**A numerical search through crystals of space group P3m1 for a wanted band gap**

Which of 12 crystals of space group P3m1 has a band gap of 2.52 eV, within 0.20 eV? I calculate the band gap candidate by candidate with HSE06 in VASP. The geometries had been relaxed with PBEsol before I ran these calculations.

The candidates and their known mean atomic masses:

| candidate | mean atomic mass (u) |
|---|---|
| TiSn3O8 | 44.3 |
| LuCuNCl | 72.0 |
| Pb6Te2SeS3 | 139.5 |
| Al2In2AsP3 | 56.4 |
| Zn5PbS6 | 60.5 |
| Hg5PbS6 | 116.9 |
| CuSbSe2 | 85.8 |
| MgSnPbSe3 | 97.9 |
| ScAlO3 | 24.0 |
| YSc2In3N6 | 50.6 |
| ZrHfSnSe6 | 95.8 |
| Cd5PbS6 | 80.1 |

Guide for the search: among crystals of space group P3m1, earlier results show that a higher mean atomic mass mostly comes with a smaller band gap.

1. My first calculation is for CuSbSe2. It gives 0.00 eV.
2. The value is below the target. I move to TiSn3O8, whose mean atomic mass is lower (44.3 u), and obtain 4.16 eV.
3. Drawing a straight line through the last two results gives a mean atomic mass of about 60.7 u for the target. Of those left, Zn5PbS6 is closest, at 60.5 u. The result is 1.28 eV.
4. With the result below the target, I go to a lower mean atomic mass and calculate YSc2In3N6 (50.6 u). It gives 2.42 eV.

This is the crystal sought. The search is complete.